**WSeS (single layer): adjusting biaxial strain in its plane to reach a given band gap**

For WSeS (single layer) I look for the biaxial strain in its plane that brings the band gap to 1.03 eV within 0.03 eV. The runs are PBE calculations done in GPAW. Only the settings 0, +0.8, +1.6 and +3.2 % are open to calculation.

At 0 % the result is 1.70 eV. The first run used a setting at one end of the available range, and its result was too high. Only the settings on one side of it are left, so I run +0.8 % next. It gives 1.57 eV. A straight line through the last two runs reaches the target at about +4.12 %. The nearest setting available is +3.2 %, which gives 1.05 eV. The result falls inside the tolerance, and I stop the search at this point.